We want the share of Se replaced by Te that brings the lattice parameter a of MgSe (rock salt) to 5.915 Å. A deviation of up to 0.020 Å is accepted. The runs use PET-OMat-S, in UPET 0.3.1. Bear in mind that the runs are limited to 0, 16.7, 66.7, 83.3 and 100 %.

To begin, we take 66.7 %. This yields 5.828 Å.

The value is below the target. To find out which way to move, we add a run at 0 %. This gives 5.507 Å.

On a straight line through the last two results, the target lies at about 85 %. At 83.3 %, the nearest available setting, we get 5.903 Å.

The result falls within the tolerance. No further runs are needed.